Finding the biaxial strain in the (001) plane that gives GeO2 (rutile) the wanted volume per atom

Goal: the biaxial strain in the (001) plane that brings the volume per atom of GeO2 (rutile) to 9.56 Å³, within 0.01 Å³. Each run is a calculation with PBEsol in VASP. The calculations can be set up at -1, -0.5, 0, +0.5 and +1 %, and at no other settings.

I start at 0 %, which gives 9.43 Å³.

The value so far is too low. Since stretching a crystal usually gives it more volume, the next run moves to +0.5 %, which gives 9.49 Å³.

The straight line through the two latest points crosses the target at roughly +1.08 %. At +1 %, the nearest setting, the value is 9.56 Å³.

The target of 9.56 Å³ is now met within the tolerance, so the search ends after three runs.